## Which share of S replaced by Te gives GeS (single layer) the lattice parameter a we want?

For GeS (single layer), the aim is a lattice parameter a of 4.123 Å, within 0.020 Å. The question is what share of S replaced by Te gets there, and PBE calculations in VASP 6.6.1 answer it. The search is confined to 0, 25, 50, 75 and 100 %, as these are the only settings at which runs can be made.

A first calculation is made at 75 %. It returns 4.179 Å. This lies above the target. A second run at 25 % is needed to find the direction, and it gives 3.822 Å.

Since 25 % and 75 % bracket the target, 50 %, which lies between them, comes next. The result is 4.070 Å. No available setting hits the target. Between the neighbouring settings 50 % and 75 %, the results bracket 4.123 Å without either being close enough. Of the pair, 50 % comes nearest, at 4.070 Å. Drawing a straight line between the two results suggests the target would be met at about 62 %.